### Crystals of space group Pnma that contain oxygen: looking for a chosen minimum direct gap

The aim is to find, among 12 crystals of space group Pnma that contain oxygen, one whose minimum direct gap is 7.64 eV to within 0.20 eV. Each candidate is calculated in turn with HSE06@PBE, using GPAW. All calculations start from structures relaxed with PBE. We already have the mean atomic mass for all candidates, as listed below.

```
candidate  mean atomic mass (u)
In2O3                     55.53
CdSnO3                    55.82
LaInO3                    60.35
YAlO3                     32.78
Li3PO4                    14.47
SrSnO3                    50.87
WPb2O5                    84.78
PbCO3                     53.44
LiNbGeO5                  31.56
KClO3                     24.51
LiTaO3                    47.18
CaCO3                     20.02
```

Earlier results for crystals of space group Pnma that contain oxygen show that those with a higher mean atomic mass mostly have a smaller minimum direct gap, which helps choose where to look next.

1. To start, we calculate SrSnO3 and get 3.11 eV.
2. Too low a value calls for a lower mean atomic mass. The candidate Li3PO4, with 14.47 u, is calculated next and gives 7.58 eV.

This is the crystal we were looking for, so the search stops here.